## Determination of the biaxial strain in the (10-10) plane at which Cd4Te3Se (R3m) attains a prescribed band gap

It is asked at which biaxial strain in the (10-10) plane the band gap of Cd4Te3Se (R3m) reaches 0.51 eV, within 0.01 eV. The question is answered by calculations with SCAN in VASP 6.6.1. Prior to these calculations, the structures had been relaxed with PBEsol. The settings open to calculation are restricted to 0, +1, +2 and +3 %.

The search is begun at +1 %, where 0.59 eV is obtained. Because the value is too high and the direction of the required change is not yet known, a second calculation is performed at 0 %. The result is 0.67 eV. From a straight line through the two most recent results, the target is expected at about +2.0 %. At +2 %, the closest setting available, 0.51 eV is obtained. With this result the target of 0.51 eV is reached within the tolerance, and the search is ended.

All runs described in the preceding paragraphs are collected in the following table, in the order in which they were performed.

| strain (%) | band gap (eV) |
|---|---|
| 1 | 0.59 |
| 0 | 0.67 |
| 2 | 0.51 |